Calculations with PET-OMat-S in UPET 0.3.1 were used to determine at which biaxial strain in the (001) plane the density of AgMo (Cmmm) comes to 10.28 g/cm³, within 0.02 g/cm³. Runs are available at -1.6, -0.8, 0, +0.8 and +1.6 % and at no other settings, which means the setting in question can only be one of these.

At -1.6 %, the first value obtained is 10.52 g/cm³.
It is known that stretching a crystal usually lowers its density. With the current value too high, this pointed the search toward -0.8 %, and the run there gave 10.43 g/cm³.
A straight line through the last two runs reaches the target at about +0.53 %, so the nearest available setting, +0.8 %, is taken next and gives 10.27 g/cm³.
This satisfies the tolerance, and the search is complete.